Locating a required minimum optical phonon frequency among crystals of space group P3m1 that contain selenium

Task: search 11 crystals of space group P3m1 that contain selenium for a minimum optical phonon frequency of 30 cm⁻¹ within 1 cm⁻¹, running MACE-MPA-0 in MACE for one candidate at a time.

From earlier calculations, the candidates have the following values of volume per atom.

```
candidate,volume per atom (Å³)
TiSnSe,21.610
InAgSe2,29.288
Zn5HgSe3S3,23.075
Pb6Te2Se3S,31.380
MgCdHg8Se10,30.591
Pb4Te2SeS,40.246
Ge2SnTeSe2,26.893
ZnPbTeSe,33.977
CrCoTeSe,18.265
CoPb2TeSe2,25.182
Cd2Hg2SeS3,27.658
```

Earlier results for crystals of space group P3m1 that contain selenium show that a larger volume per atom mostly goes with a lower minimum optical phonon frequency. This guides the choice.

We start with TiSnSe: 43 cm⁻¹.

The result is above the target, so we move to a larger volume per atom and take CoPb2TeSe2, at 25.182 Å³. Result: 30 cm⁻¹.

This crystal meets the tolerance and ends the search.